The target is a lattice parameter a of 6.6367 Å for LuScSi2O7 (C2), with a tolerance of 0.0030 Å. The pressure is varied between runs, each calculated with r2SCAN in VASP 6.6.1. At settings other than 0, 2, 4 and 8 GPa, no runs could be done.

At 0 GPa, the first calculation yields 6.6539 Å. The current result is too high, and pressure usually shortens the lattice parameters. This fixes the side on which the next setting is chosen. At 4 GPa the calculation gives 6.6213 Å.

A straight line fitted through the two latest points meets the target near 2.1 GPa. The closest setting available, 2 GPa, yields 6.6373 Å. With this value the tolerance is met, and the search is complete.